Task: among 15 crystals of space group Fm-3m, find one with a formation energy of −1.109 eV/atom (tolerance 0.100 eV/atom). Method: PBEsol, in VASP 6.6.1, one candidate per run.

The mean nearest-neighbour distance of each candidate is known from earlier calculations:

| candidate | mean nearest-neighbour distance (Å) |
|---|---|
| Cs2AgSbCl6 | 2.859 |
| KNa2CrF6 | 2.180 |
| Cs2AuAsCl6 | 2.745 |
| Ca6GeO8 | 2.171 |
| BaSrW2O6 | 2.168 |
| K2PtCl6 | 2.564 |
| Cs2MnF6 | 2.117 |
| Sr2TiCrO6 | 2.066 |
| Ni3Sn | 2.532 |
| Sr2LaNbO6 | 2.219 |
| HfTaIr6 | 2.759 |
| Ta3Fe | 2.726 |
| Cs2InTlH6 | 2.256 |
| Ba2HfTiS6 | 2.602 |
| Ba2FeCoO6 | 2.098 |

For crystals of space group Fm-3m, earlier results indicate that mean nearest-neighbour distance and formation energy mostly rise together: a larger mean nearest-neighbour distance usually means a higher formation energy. The next candidate is picked on this basis. Run 1, K2PtCl6: −1.278 eV/atom. Too low, so a crystal with a larger mean nearest-neighbour distance is next: Ba2HfTiS6, with mean nearest-neighbour distance 2.602 Å. It gives −1.773 eV/atom. The result for Ba2HfTiS6 moved away from the target, against the rule of thumb. So mean nearest-neighbour distance is not all that counts. The search continues. Since the last result is too low, the next candidate has a larger mean nearest-neighbour distance: Cs2AuAsCl6, at 2.745 Å, giving −1.160 eV/atom. The target is −1.109 eV/atom, and this crystal meets it. Total: three runs.